Among 12 films with (11-20) faces that contain phosphorus, we seek one whose ionisation energy is 5.32 eV, to within 0.04 eV. Each candidate is calculated in turn with PBEsol, using VASP.

We begin from the values of mean nearest-neighbour distance found in earlier calculations, which are given for each candidate in the table.

| candidate | crystal structure | film | mean nearest-neighbour distance (Å) |
|---|---|---|---|
| Cd2PI(11-20) | P3m1 | 6.5 Å | 2.56 |
| Al2InBP4(11-20) | P3m1 | 7.5 Å | 2.21 |
| CdGeP2(11-20) | R3m | 8.0 Å | 2.33 |
| AlInSbP(11-20) | R3m | 6.3 Å | 2.50 |
| SrCd2SbP(11-20) | P3m1 | 6.8 Å | 2.74 |
| B2PN(11-20) | – | 7 Å, P at the surface | 1.63 |
| AlGa3As2P2(11-20) | R3m | 5.9 Å | 2.38 |
| Ga2PN(11-20) | R3m | 5.3 Å | 2.01 |
| AlIn2Sb2P(11-20) | P3m1 | 8.7 Å | 2.60 |
| AlGa2Sb2P(11-20) | P3m1 | 8.4 Å | 2.50 |
| GaInSbP(11-20) | R3m | 6.3 Å | 2.50 |
| RbTiPBr2(11-20) | P-6m2 | 8.4 Å | 2.63 |

Since earlier results for films with (11-20) faces that contain phosphorus show that a larger mean nearest-neighbour distance mostly accompanies a lower ionisation energy, we let the mean nearest-neighbour distance guide the choice.

We begin with AlInSbP(11-20), for which the calculation gives 5.00 eV. The value lies below the target, which points to a crystal with a smaller mean nearest-neighbour distance. For Al2InBP4(11-20), with 2.21 Å, the result is 5.32 eV. With 5.32 eV, Al2InBP4(11-20) meets the target of 5.32 eV. The search required two runs.